I searched for the pressure that gives NaInO2 (R-3m) a band gap of 2.05 eV, accepting a deviation of 0.04 eV. All runs used PBE with Elk 10.4.9. Runs are possible at 0, 5, 10 and 20 GPa and at no other settings.

At 0 GPa, the calculation gives 1.94 eV.
Since the starting point was an extreme setting and the result was too low, the search can only move in one direction. The next candidate is 5 GPa, and it yields 2.14 eV.
The target of 2.05 eV falls between the results obtained at the neighbouring settings 0 GPa and 5 GPa. Neither is within the tolerance, so no setting is found. The closest result is the one for 5 GPa, namely 2.14 eV. A linear estimate between the two points gives about 2.7 GPa.